The task is to find the biaxial strain in the (001) plane at which the volume per atom of Sr2ZrO4 (I4/mmm) reaches 14.847 Å³, within 0.050 Å³. We answer this with PET-OMat-S calculations in UPET. Runs can only be done at the following settings: -4.5, -3, -1.5 and 0 %.

The first setting is 0 %, which gives 15.787 Å³. A value that is too high has to be corrected, and because stretching a crystal usually gives it more volume, the correction means going to −1.5 %. That run gives 15.465 Å³. From the last two runs, a linear estimate puts the target at roughly −4.4 %. We run at −4.5 %, as close as we can get, and obtain 14.841 Å³. That falls within the tolerance, so the search is finished.

The table below lists every run described above, in the order in which it was made.

```
strain (%)  volume per atom (Å³)
0                         15.787
−1.5                      15.465
−4.5                      14.841
```